This section determines the biaxial strain in the (0001) plane required for WMoTe2S2 (P3m1) to reach a mean nearest-neighbour distance of 2.5181 Å within 0.0007 Å. All runs were performed in UPET at the PET-OMAD-S+D3(BJ) level. No settings other than -3, -2, -1 and 0 % are accessible in the calculations.

An initial calculation at 0 % resulted in 2.5233 Å. As the result is too high and stretching a crystal usually moves its atoms apart, the search was moved accordingly. With -1 %, 2.5181 Å was obtained. At -1 %, the result of 2.5181 Å satisfies the target of 2.5181 Å. In total, two runs were needed.